### Selection of crystals that contain palladium by Fermi velocity

The aim is to identify, among 12 crystals that contain palladium, a crystal whose Fermi velocity is 2.49 ×10⁵ m/s within 0.30 ×10⁵ m/s. Calculations with PBE in the unnamed code are performed on one candidate at a time. Previous calculations have established the mean nearest-neighbour distance of each candidate, and these values are summarized in the table.

```
candidate             mean nearest-neighbour distance (Å)
Mg2AgPd (P4/mmm)                                   2.7971
Fe2Pd (P-3m1)                                      2.6243
LaPd3 (Cu3Au type)                                 2.9914
AuPdSn2 (P-3m1)                                    2.7984
AgHgPd2 (C2/m)                                     2.8497
Pd2BiSb (P-6m2)                                    2.8122
ZnNiAgPd (Cm)                                      2.6625
TiCo2Pd (P4mm)                                     2.5337
Hf2Pd (antifluorite)                               2.7950
MnCoPdPt (Pmmm)                                    2.6857
NiPd (C2/m)                                        2.5481
MnPd (CsCl type)                                   2.7047
```

Earlier results for crystals that contain palladium show that those with a larger mean nearest-neighbour distance mostly have a higher Fermi velocity, and this tendency guides the choice of candidates.

Starting with MnPd, the calculated Fermi velocity amounts to 6.19 ×10⁵ m/s. The value lies above the target. The next candidate is therefore TiCo2Pd, with a smaller mean nearest-neighbour distance of 2.5337 Å, and its calculation yields 2.13 ×10⁵ m/s. A linear estimate based on the last two calculations gives a mean nearest-neighbour distance of approximately 2.5489 Å. The search continues with NiPd, whose mean nearest-neighbour distance of 2.5481 Å is the nearest available, and obtains 2.33 ×10⁵ m/s. The value lies within the tolerance of the target, and the crystal sought has been identified after three runs.